### Adjusting biaxial strain in the (001) plane to reach a target volume per atom in CaPd2Ge2 (I4/mmm)

A series of PBEsol calculations in VASP was undertaken to establish the biaxial strain in the (001) plane at which the volume per atom of CaPd2Ge2 (I4/mmm) lies within 0.03 Å³ of 18.39 Å³. It should be noted that results can be obtained only at -1.5, 0, +1.5 and +3 %.

The initial run was made at +1.5 % and produced 18.60 Å³. The value obtained so far is too high. Since stretching a crystal usually gives it more volume, the next run was made at -1.5 %, which gives 18.13 Å³. A linear estimate from the last two results places the target at about +0.2 %. The run was made at 0 %, the closest setting available, and yielded 18.39 Å³. The tolerance is met, and the search is accordingly closed.